We have 11 crystals that contain arsenic and want one with a band gap of 1.11 eV, allowing 0.07 eV. Calculations with r2SCAN in GPAW 26.7.0 are made for one candidate at a time. We did not relax the structures with the same method: that step had already been done with PBEsol. The following table gives the mean atomic mass of all candidates, known before the search begins.

<table>
<tr><th>candidate</th><th>mean atomic mass (u)</th></tr>
<tr><td>ScGaAsP (P3m1)</td><td>55.14</td></tr>
<tr><td>CoAs (Pnma)</td><td>66.93</td></tr>
<tr><td>K2Li2AsBr (R3m)</td><td>41.15</td></tr>
<tr><td>Ga3AsP2 (Cm)</td><td>57.67</td></tr>
<tr><td>Al5InAs6 (P3m1)</td><td>58.27</td></tr>
<tr><td>NaMgAs (P4/nmm)</td><td>40.74</td></tr>
<tr><td>Cd2AsBr (P3m1)</td><td>94.91</td></tr>
<tr><td>GaBSbAs (Pmm2)</td><td>69.30</td></tr>
<tr><td>Ga7As3P4 (R3)</td><td>59.77</td></tr>
<tr><td>AlGa3Sb2As2 (Pm)</td><td>78.69</td></tr>
<tr><td>Li2ZnCdAs2 (P-4m2)</td><td>56.92</td></tr>
</table>

Earlier results for crystals that contain arsenic show that those with a higher mean atomic mass mostly have a smaller band gap. We use this to guide the choice.

We begin with Cd2AsBr, for which the calculation gives 0.00 eV. This is too low, so we turn to a crystal with a lower mean atomic mass: GaBSbAs, whose mean atomic mass is 69.30 u. It gives 0.00 eV. We fall short of the target, so the next candidate is K2Li2AsBr, with a lower mean atomic mass of 41.15 u. Its result is 0.65 eV. Since we are below the target, we choose a crystal with a lower mean atomic mass. NaMgAs, at 40.74 u, gives 1.70 eV. The search stops here without finding the crystal. The rule we followed, together with what we have computed, points to a mean atomic mass between 40.74 u and 41.15 u, but no candidate left to try has a value there. Of the crystals examined, K2Li2AsBr came nearest, with 0.65 eV.